Calculations with PET-MAD-S 1.6+D3(BJ) in UPET were run on one candidate at a time to find which of 11 crystals that contain hydrogen had a maximum zone-centre phonon frequency without LO shift of 1769 cm⁻¹, within 80 cm⁻¹. Earlier calculations had already given volume per atom for every candidate. These values are listed below.

```
candidate               volume per atom (Å³)
KV2HO6 (R3)                             12.3
SrGaSiH (P3m1)                          18.3
AgHF2 (R-3m)                            13.6
Rb4TiPtH12 (P-3m1)                      15.3
AlH3 (R-3c)                              8.2
SnAs2H22C16Br6F2 (P-1)                  13.7
H15C14SO (P-1)                           9.4
SiH (P-3m1)                             16.6
H10C14SNO (P2_1/c)                       9.9
BaScGeH (P-6m2)                         22.5
Cs2GeH6 (Fm-3m)                         17.5
```

In earlier results for crystals that contain hydrogen, a lower maximum zone-centre phonon frequency without LO shift was mostly found where the volume per atom was larger. This trend guided the search.

For the first candidate, SiH, the calculated maximum zone-centre phonon frequency without LO shift was 2191 cm⁻¹.

Being too high, the value called for a crystal with a larger volume per atom. SrGaSiH, at 18.3 Å³, was chosen and gave 1123 cm⁻¹.

The last two results, joined by a straight line, suggested a volume per atom of about 17.3 Å³. The next run was therefore for Cs2GeH6, at 17.5 Å³, and gave 1803 cm⁻¹.

This crystal was accepted as the one sought, which ended the search.